Here's the question: at which pressure does the mean nearest-neighbour distance of Ca (fcc) reach 3.783 Å, to within 0.006 Å? We answer it with optB88-vdW calculations in VASP 6.6.1. Our options for the calculation are 0, 0.5, 1 and 2 GPa. Any answer has to be one of these.

Our first run is at 0 GPa, and it returns 3.849 Å. So far the result is too high. We know that pressure usually brings the atoms closer together. That points us to 0.5 GPa, which comes out at 3.815 Å. Drawing a straight line through these two points, the target falls at roughly 0.97 GPa. We go to 1 GPa, the closest setting we can use, and get 3.784 Å. So we are within the tolerance of the target and can stop here.

Now lining up the runs in the order they were made gives the following table.

| pressure (GPa) | mean nearest-neighbour distance (Å) |
|---|---|
| 0 | 3.849 |
| 0.5 | 3.815 |
| 1 | 3.784 |